The aim is to establish the biaxial strain in the (100) plane for which the mean nearest-neighbour distance of Sr2HfNbO6 (I4/m) lies within 0.001 Å of 2.166 Å. To this end, runs at several settings were made with PET-OMat-S in UPET. It should be understood that results can be obtained solely at -2.25, -1.5, -0.75 and 0 %.

The search begins at 0 %, where the value obtained is 2.183 Å. The next run uses −1.5 % and gives 2.166 Å. This setting was chosen because the value so far was too high, and stretching a crystal usually moves its atoms apart. It agrees with the target of 2.166 Å within the tolerance, which concludes the search.